## Searching crystals that contain silicon for a wanted density

This search asks which of 8 crystals that contain silicon reaches a density of 5.535 g/cm³, within 0.200 g/cm³. We use PET-OMat-S in UPET 0.3.1 and calculate one candidate at a time.

The mean atomic mass is already known for every candidate and is listed in the table below.

| candidate | structure | mean atomic mass (u) |
|---|---|---|
| Ti3Mo3SiGe2 | P-62m | 67.20 |
| Si2Pb | C2/m | 87.79 |
| HfNi2MoSi8 | P2/m | 51.38 |
| CoPd3Pt2Si3 | Pm | 94.73 |
| Ru2SiGe3 | P3m1 | 74.69 |
| ZrCo6Si4Ge2 | P3m1 | 54.03 |
| Co3Ru2Si10 | I4/mmm | 43.99 |
| WSi2 | I4/mmm | 80.00 |

Our choice was guided by earlier results for crystals that contain silicon, which show that those with a higher mean atomic mass mostly also have a higher density.

1. We start with ZrCo6Si4Ge2. Its density is 7.211 g/cm³.
2. That is too high. The next candidate should have a lower mean atomic mass, so we choose Co3Ru2Si10, with 43.99 u, and obtain 5.295 g/cm³.
3. This is too low, so we next take a crystal with a higher mean atomic mass: HfNi2MoSi8, whose mean atomic mass is 51.38 u. It gives 5.649 g/cm³.

This is the crystal we were looking for, so the search ends here after three runs.